The question here is at which share of Se replaced by S the lattice parameter a of Sn2Pb3Te3Se2 (Imm2) reaches 7.661 Å, within 0.004 Å. Calculations with PBEsol in VASP are used to answer it. Within this work, runs are possible at 0, 25, 50, 75 and 100 % and at no other settings.

At 25 %, the first run yields 7.638 Å. Since the value is too low and one run alone cannot show the direction, a second run follows at 50 %, giving 7.618 Å. Since the last step moved away from the target, the search turns to 0 % on the other side, giving 7.659 Å. The tolerance is satisfied at this point, which concludes the search.

For reference, every run discussed in this section is collected in the following table in chronological order.

```
share replaced (%)  a (Å)
25                  7.638
50                  7.618
0                   7.659
```